The question was which of 9 crystals that contain sodium has a minimum direct gap of 3.822 eV, within 0.100 eV. We calculated the minimum direct gap for one candidate at a time with r2SCAN+D4 in VASP.

From earlier calculations we had the following values of formation energy for the candidates.

| candidate | structure | formation energy (eV/atom) |
|---|---|---|
| NaInBr4 | P3m1 | −1.0937 |
| NaInCl4 | P3m1 | −1.3021 |
| NaHO | Pbcm | −1.4890 |
| NaHO | Cmcm | −1.4787 |
| NaHO | R3m | −1.4421 |
| BaNaLaTeO6 | F-43m | −2.5354 |
| NaHO | P2_1/m | −1.4791 |
| NaHF2 | R-3m | −2.4237 |
| NaI | rock salt | −1.6579 |

For crystals that contain sodium, earlier results indicated that the minimum direct gap is mostly smaller where the formation energy is higher. The choice was guided by this. The first candidate was NaHF2, and its minimum direct gap came out as 7.997 eV. This was too high, so a crystal with a higher formation energy came next: NaHO (P2_1/m), whose formation energy is −1.4791 eV/atom. It gave 3.780 eV. This was the crystal we were looking for, so the search ended after two runs.